Picking one of the crystals that contain tungsten by its mean nearest-neighbour distance

The task is to pick out, from 14 crystals that contain tungsten, a crystal whose mean nearest-neighbour distance is 2.719 Å within 0.030 Å. Each candidate is calculated in turn with r2SCAN, using VASP.

For every candidate the mean atomic mass is already available, as shown in the following table.

| candidate | structure | mean atomic mass (u) |
|---|---|---|
| WMo3N2 | Cm | 83 |
| WMoC2 | Pmm2 | 76 |
| WMoO6 | Cmm2 | 47 |
| Sr2CdWO6 | Imm2 | 57 |
| NbWSiC | R3m | 79 |
| TaWSi2Ge2 | P4mm | 94 |
| ZrW4N5 | I4/m | 90 |
| Ti2W5 | C2/m | 145 |
| Ni8W | I4/mmm | 73 |
| W3Ge4 | I4/mmm | 120 |
| Tl2WCl6 | Fm-3m | 89 |
| VWN2 | Pmn2_1 | 66 |
| W3P2N | R32 | 105 |
| Ta2WMo2 | Fmmm | 148 |

Among crystals that contain tungsten, a higher mean atomic mass has mostly gone with a larger mean nearest-neighbour distance in earlier results. That helped decide which candidate to try.

Starting with W3Ge4, the result was 2.649 Å. The result lies below the target. The next candidate was Ti2W5, with a higher mean atomic mass of 145 u, and it gave 2.712 Å. That matches the target of 2.719 Å within the tolerance, so this is the crystal I was looking for. It took two runs to find it.